# Finding the share of K replaced by Rb at which KBr (rock salt) reaches a target lattice parameter a

To find the share of K replaced by Rb that brings the lattice parameter a of KBr (rock salt) to 6.79 Å (tolerance 0.01 Å), we ran a series of PBEsol calculations in VASP. Within this study, runs can be made at 0, 25, 50, 75 and 100 % and at no other setting.

We started at 100 %, which gives 6.85 Å. 50 % was tried next, because the first run, made at the end of the range of settings, gave a value that was too high and left candidates on one side only. It gave 6.72 Å.

The linear estimate from the last two runs is about 77 %. Choosing the nearest setting, 75 %, gives 6.78 Å. Since this result is within the tolerance, no further runs were needed. In total, the search took three runs.